# Notes on biaxial strain in the (001) plane and the target mean nearest-neighbour distance of Y3TaO7 (Cmcm)

Goal for Y3TaO7 (Cmcm): find the biaxial strain in the (001) plane that gives a mean nearest-neighbour distance of 2.112 Å, to within 0.001 Å. Runs are done in VASP 6.6.1 at the PBE level. Calculations are limited to -2, -1, 0, +1 and +2 %.

Starting at 0 %, the calculation gives 2.104 Å. So far the value is too low. Known from physics: stretching a crystal usually moves its atoms apart. Next run uses +1 % and gives 2.112 Å. This meets the target of 2.112 Å. Search ends.